Calculations with MACE-MPA-0 in MACE 0.3.16 are used to locate the share of In replaced by Ga at which the density of In4Sb3P (Cm) equals 5.16 g/cm³ to within 0.01 g/cm³. Runs are available only at 0, 25, 50, 75 and 100 %.

The search starts at 0 %, where the value is 5.30 g/cm³. With the first run at an end of the range and its result too high, the remaining candidates lie on one side. 50 % is run next and gives 5.22 g/cm³.

The last step went the right way but not far enough, so the next run is at 75 %. It gives 5.16 g/cm³. The value falls inside the tolerance, and the search ends here.

The runs described above are summarized below in chronological order.

```
share replaced (%)  density (g/cm³)
0                              5.30
50                             5.22
75                             5.16
```